### Which of the crystals that contain zirconium reaches a target formation energy

The question is which of 10 crystals that contain zirconium has a formation energy of −1.9584 eV/atom, to within 0.1000 eV/atom. We answer it with PBEsol calculations in VASP, one candidate at a time. The following table gives the mean nearest-neighbour distance of each candidate as obtained in earlier calculations.

```json
[
  {"candidate": "ZrPdPb2 (P4/nmm)", "mean nearest-neighbour distance (Å)": 2.92},
  {"candidate": "ZrHf5Ga2N2 (Cm)", "mean nearest-neighbour distance (Å)": 2.33},
  {"candidate": "ZrSi (Cmmm)", "mean nearest-neighbour distance (Å)": 2.73},
  {"candidate": "Zr3HfMo2N6 (P-3m1)", "mean nearest-neighbour distance (Å)": 2.23},
  {"candidate": "ZrTi2N3 (C2/c)", "mean nearest-neighbour distance (Å)": 2.12},
  {"candidate": "SrMgZrVO6 (F-43m)", "mean nearest-neighbour distance (Å)": 2.08},
  {"candidate": "Sr2Zr7O16 (R-3)", "mean nearest-neighbour distance (Å)": 2.12},
  {"candidate": "ZrPb3 (I4/mmm)", "mean nearest-neighbour distance (Å)": 3.15},
  {"candidate": "Zr3NiSi4 (Pm)", "mean nearest-neighbour distance (Å)": 2.49},
  {"candidate": "ZrTiW2Si4 (Pm)", "mean nearest-neighbour distance (Å)": 2.51}
]
```

Earlier results for crystals that contain zirconium show that those with a larger mean nearest-neighbour distance mostly have a higher formation energy, and this trend guides the choice among the candidates.

We start with ZrSi, whose formation energy comes out at −0.6422 eV/atom.

This is too high, so we turn to a crystal with a smaller mean nearest-neighbour distance: ZrHf5Ga2N2, with 2.33 Å, gives −1.1586 eV/atom.

Being above the target, this points to a crystal with a smaller mean nearest-neighbour distance, and SrMgZrVO6, at 2.08 Å, yields −2.7575 eV/atom.

The last two results place the target at a mean nearest-neighbour distance of about 2.20 Å on a straight line. Nearest among the remaining crystals is Zr3HfMo2N6 (2.23 Å), which gave −1.2015 eV/atom.

Since the result is too high, the next candidate has a smaller mean nearest-neighbour distance. For ZrTi2N3 (2.12 Å), we obtain −1.9022 eV/atom.

This crystal therefore matches the target of −1.9584 eV/atom, and the search stops after five runs.